The task is to find which of 13 crystals that contain zirconium has a Fermi velocity of 5.4 ×10⁵ m/s, within 0.1 ×10⁵ m/s. The Fermi velocity is calculated for one candidate at a time, with RPBE in SIESTA. Earlier calculations supply the volume per atom. The table gives it for every candidate.

```
candidate	structure	volume per atom (Å³)
ZrTa	Cmmm	20.61
Zr2Au	I4/mmm	21.77
Zr2Ag	I4/mmm	22.06
Zr2AgPt	P4/mmm	20.00
ZrHfSi2	Pmmm	18.43
ZrH2	I4/mmm	9.37
ZrTiSi2	Pmmm	16.77
ZrTiN2	P4/mmm	11.22
ZrW	Cmmm	18.95
ZrC	NiAs type	13.23
ZrC	rock salt	13.25
ZrTiNi2	Heusler	15.28
Zr2CuPt	P4/mmm	18.51
```

The candidates are crystals that contain zirconium. For such crystals that contain zirconium, earlier results link a larger volume per atom with a lower Fermi velocity in most cases. The choice relies on this link.

The opening candidate is Zr2CuPt, with a result of 3.5 ×10⁵ m/s. The value falls short. A smaller volume per atom should help. ZrC (NiAs type) has 13.23 Å³ and gives 7.1 ×10⁵ m/s. The last two results suggest, on a straight line, a volume per atom of about 15.72 Å³. The nearest candidate still open is ZrTiNi2 (15.28 Å³). Its result is 3.0 ×10⁵ m/s. A straight line through the last two results puts the target at a volume per atom of about 14.08 Å³. Of the remaining candidates, ZrC (rock salt) comes nearest, at 13.25 Å³. It gives 5.4 ×10⁵ m/s. That is the crystal looked for. No further candidates are needed.